## Finding the pressure that gives LuScSi2O7 (C2) a chosen lattice parameter a

The task: find the pressure at which LuScSi2O7 (C2) has a lattice parameter a of 6.6171 Å, to within 0.0030 Å. We compute with vdW-DF-cx in SIESTA. The set of possible settings consists of 0, 2, 4 and 8 GPa and nothing in between.

We begin with 0 GPa. The result is 6.6705 Å. The current result is too high. We use the fact that pressure usually shortens the lattice parameters and choose 2 GPa as the next setting. This run gives 6.6547 Å. The last two runs, joined by a straight line, reach the target near 6.8 GPa. The run at 8 GPa, the nearest setting, returns 6.6171 Å. With this run the target 6.6171 Å is met within the tolerance. The search is complete after three runs.